Screening of films that contain cadmium for a target electron affinity

The aim was to identify, among 13 films that contain cadmium, a crystal whose electron affinity equals 3.775 eV to within 0.080 eV. Calculations at the LDA level were run with SIESTA for one candidate at a time. The geometries used were obtained from a preceding relaxation with PBEsol. The band gap of each candidate is known from earlier calculations and is listed below.

| candidate | crystal structure | film | band gap (eV) |
|---|---|---|---|
| ZnCd3Se2S2(010) | Cm | 6.2 Å | 2.125 |
| CdHgTeS(11-20) | R3m | 4.4 Å | 1.825 |
| ZnCdSe2(010) | Cm | 4.1 Å | 2.619 |
| Zn4CdTe5(11-20) | R3m | 4.3 Å | 2.534 |
| CdPb2SeS2(10-10) | P-3m1 | 10.7 Å | 0.564 |
| Zn2Cd3Se2S3(11-20) | R3m | 4.1 Å | 2.410 |
| ZnCdSeS(11-20) | P3m1 | 4.0 Å | 2.804 |
| CdCu2SiTe4(100) | I-42m | 12.2 Å | 0.498 |
| Cd3Hg2Se5(100) | I-4m2 | 6.5 Å | 1.197 |
| BaCd2Sb2(10-11) | P-3m1 | 7.3 Å | 0.673 |
| Cd2SnO4(010) | Pbam | 10.0 Å | 0.653 |
| ZnCdO2(11-20) | P3m1 | 10.1 Å | 0.751 |
| Na2CdSnTe4(100) | I-42m | 12.3 Å | 0.717 |

In earlier results for films that contain cadmium, candidates with a larger band gap mostly showed a smaller electron affinity. The search is directed accordingly.

A first calculation for Cd2SnO4(010) gave 5.581 eV. Since the last result was too high, a candidate with a larger band gap was taken. For ZnCdSe2(010) (2.619 eV), 3.491 eV was obtained. Drawing a straight line through the previous two results pointed to a band gap of about 2.352 eV. Among those left, Zn2Cd3Se2S3(11-20) (2.410 eV) was closest. Its result was 3.782 eV. This crystal meets the tolerance and is recorded as the result of the search, which required three runs.